**Setting the lattice parameter c of Ge3N4 (P31c) by variation of pressure**

A search was made for the pressure that brought the lattice parameter c of Ge3N4 (P31c) to 5.774 Å, within 0.007 Å, using calculations with r2SCAN+D3(BJ) in the unnamed plane-wave code. Only the settings 0, 4, 8 and 16 GPa were accessible to the calculations.

The first run, at 0 GPa, gave 5.925 Å. The current value was too high, and because pressure usually shortens the lattice parameters, the search turned to the side this implied. At 8 GPa the result was 5.848 Å. Drawing a straight line through the two most recent results gave an estimate of about 15.7 GPa. At 16 GPa, the nearest setting available, the value was 5.779 Å. As this was within the tolerance, the search stopped at that point.

The following table records every run in the sequence in which it was carried out.

| pressure (GPa) | c (Å) |
|---|---|
| 0 | 5.925 |
| 8 | 5.848 |
| 16 | 5.779 |